Among 14 crystals that contain niobium I want to find one with a density of states near the Fermi level of 0.404 states/eV per atom, within 0.040 states/eV per atom. The density of states near the Fermi level is computed with LDA in VASP for one candidate after another. The table below lists the volume per atom of every candidate, taken from earlier calculations.

| candidate | structure | volume per atom (Å³) |
|---|---|---|
| NbVC2 | P4/mmm | 9.86 |
| Nb2PtIrMo4 | Pm | 15.48 |
| Sr2NbWO6 | P4/m | 12.44 |
| NbAlN2 | P-3m1 | 9.35 |
| NbAlMo2 | P4/mmm | 15.51 |
| TaNbGe | P3m1 | 17.43 |
| NbSi2 | P6_222 | 14.22 |
| NbN | zinc blende | 12.95 |
| Ta2NbGe3 | P-3m1 | 17.23 |
| Ti2NbN3 | I4/mmm | 9.68 |
| NbN | WC type | 10.49 |
| NbNiSi | half-Heusler | 14.46 |
| Hf2Nb2C3N | R3m | 11.23 |
| TiNb2 | CdI2 type | 16.89 |

Earlier results tell me that, for crystals that contain niobium, the density of states near the Fermi level mostly follows the volume per atom. This guides which candidate I try next. My first choice is Ta2NbGe3, with a result of 0.649 states/eV per atom. The result is too high. The next candidate should have a smaller volume per atom, so I take Nb2PtIrMo4, with 15.48 Å³, and obtain 1.133 states/eV per atom. With Nb2PtIrMo4 the value went the wrong way, contrary to the rule of thumb. Clearly the volume per atom does not decide everything, and the search continues. Since the value lies above the target, I choose a crystal with a smaller volume per atom. This is NbVC2 (9.86 Å³), which gives 0.501 states/eV per atom. That is too high, so I turn to a crystal with a smaller volume per atom: NbAlN2, at 9.35 Å³. It gives 0.278 states/eV per atom. Drawing a straight line through the two latest points, I expect the target at a volume per atom of about 9.64 Å³. I take Ti2NbN3, at 9.68 Å³, the nearest one left, and obtain 0.419 states/eV per atom. That is within the tolerance, so this is the crystal I was looking for.